The task is to find a crystal with a volume per atom of 15.1 Å³, within 0.5 Å³, among 12 crystals that contain iron. Each candidate is calculated separately with PBE in VASP.

The candidates and their known mean atomic masses appear in the table.

| candidate | structure | mean atomic mass (u) |
|---|---|---|
| Mn2FePt | P4/mmm | 90 |
| Ga2FeCo3Mo2 | Pn-3m | 70 |
| RbErFeSe3 | Cmcm | 91 |
| Fe3AuSi6 | R-3m | 53 |
| Be5Al4Fe2 | C2/m | 24 |
| Y6Al7Fe16 | Fm-3m | 56 |
| Er2Fe2GeS7 | P-42_1m | 62 |
| Fe2NiB | Pnma | 45 |
| Fe4Co2Mo6B | Fd-3m | 71 |
| Sc10FeGe6Sn | P-31m | 59 |
| Fe2NiRu | P4/mmm | 68 |
| V2Fe21B6 | Fm-3m | 46 |

Earlier results for crystals that contain iron show that those with a higher mean atomic mass mostly have a larger volume per atom. This trend guides the choice of the next candidate.

The first candidate is RbErFeSe3. Its volume per atom comes out as 28.7 Å³. Since the value is too high, the next candidate should have a lower mean atomic mass. For Fe2NiB (45 u), the result is 9.7 Å³. A linear estimate gives a mean atomic mass of about 58 u for the target. Of the candidates left, Sc10FeGe6Sn lies closest, at 59 u. It gives 19.7 Å³. Through the two latest results we draw a straight line, which meets the target near a mean atomic mass of 53 u. We take Fe3AuSi6, with 53 u, and obtain 13.9 Å³. A straight line through the last two results puts the target at a mean atomic mass of about 54 u. Among the remaining candidates, Y6Al7Fe16 comes nearest with 56 u, and it gives 15.8 Å³. The rule that guided the search, together with the results obtained, points to a mean atomic mass between 53 u and 56 u. No candidate that remains untried has a mean atomic mass in this range. The search therefore ends here without a result. Of the crystals computed, Y6Al7Fe16 came closest, with 15.8 Å³.